Out of 10 crystals of space group I4/mmm that contain oxygen, which one has a formation energy of -1.73 eV/atom, to within 0.05 eV/atom? I calculated the candidates one by one with MACE-MPA-0 in MACE 0.3.16. From earlier calculations, the volume per atom of each candidate is already known:

| candidate | volume per atom (Å³) |
|---|---|
| Sc2CuO4 | 10.919 |
| Li2Ta2PbO7 | 12.453 |
| Al2SeO2 | 12.452 |
| MgSc2O4 | 11.060 |
| Ca4P2O | 22.229 |
| Y4Sb2O | 24.357 |
| Ga2SeO2 | 13.892 |
| CsRb5Br2O2 | 35.234 |
| Ba2IrO4 | 15.971 |
| Sc4Sb2O | 20.016 |

Earlier results for crystals of space group I4/mmm that contain oxygen suggest that a larger volume per atom usually goes with a higher formation energy, and we use that to guide the choice. Starting with Sc2CuO4, the calculated formation energy is -2.66 eV/atom. The value is below the target. A crystal with a larger volume per atom is needed, so I took Ca4P2O (volume per atom of 22.229 Å³), and it gives -1.71 eV/atom. That is within tolerance, so this crystal is the answer to the search.